Lattice parameter c of MgTe (R3m) tuned by share of Mg replaced by Cd

Aim of this series: the share of Mg replaced by Cd giving MgTe (R3m) a lattice parameter c of 11.6550 Å within 0.0100 Å, found from runs with r2SCAN in the unnamed plane-wave code. Only the settings 0, 16.7, 66.7, 83.3 and 100 % were available for runs.

The series began at 100 %, with a result of 11.6916 Å. The result of the first run, made at an end of the range of settings, was too high. That left only the settings on one side. 83.3 % was tried next and gave 11.6564 Å. This result was close enough to the target of 11.6550 Å, within the tolerance, and the search was finished.